The question addressed here is which thickness of a film with (110) faces yields a minimum direct gap of 0.93 eV for CuInS2 (I-42d), within 0.04 eV. It is answered by PBE calculations in GPAW 26.7.0 with local orbitals. The set of settings for which runs are possible is limited to 3.9, 5.9, 7.9 and 9.9 Å.

At 9.9 Å, a value of 0.59 eV is obtained. With the first run placed at the extreme setting and its value too low, all remaining candidates lay on one side. Of these, 7.9 Å was calculated next and yielded 0.67 eV. Although the last step was in the correct direction, it was too small. A run at 3.9 Å, further along, yields 1.40 eV. As the results at 3.9 Å and 7.9 Å lie on opposite sides of the target, 5.9 Å is tried next, yielding 0.92 eV. This is within the tolerance of the target, 0.93 eV, and the search was ended after four runs.

All runs described above are listed in the following table in the order in which they were performed.

| thickness (Å) | minimum direct gap (eV) |
|---|---|
| 9.9 | 0.59 |
| 7.9 | 0.67 |
| 3.9 | 1.40 |
| 5.9 | 0.92 |